For Si3Ge3N8 (Cc), the biaxial strain in the (100) plane is adjusted until the calculated density lies within 0.008 g/cm³ of 4.183 g/cm³. All runs use PET-OMAD-S in UPET. Calculations are available only at the following settings: -1, 0, +1 and +2 %.

The search begins at 0 %, where the value obtained is 4.287 g/cm³. It is known that stretching a crystal usually lowers its density. With the present value too high, the next run uses +1 % and gives 4.232 g/cm³. A straight line through the two most recent runs puts the target at roughly +1.9 %. The next run uses +2 %, the closest possible setting, and yields 4.178 g/cm³. The result lies within the tolerance, so the search ends here.